AlGa3O6 (Cm): finding the biaxial strain in the (100) plane that gives a chosen band gap

The task is to find the biaxial strain in the (100) plane that gives AlGa3O6 (Cm) a band gap of 2.57 eV, to within 0.01 eV. The band gap is calculated with revPBE+D3(BJ) in CP2K 2026.2. Before these calculations, the structures were relaxed with PBE. The available runs are limited to -2.4, -1.6, -0.8 and 0 %.

At −2.4 %, the calculation yields 2.71 eV. The opening run sat at one end of the range of settings. Its value is too high. This leaves only the settings on one side. The search continues with −0.8 %, which yields 2.62 eV.

The last two runs define a straight line. It meets the target at roughly +0.09 %, so the next run is at 0 %. The value is 2.57 eV. This value is close enough to the target of 2.57 eV. No further run is needed.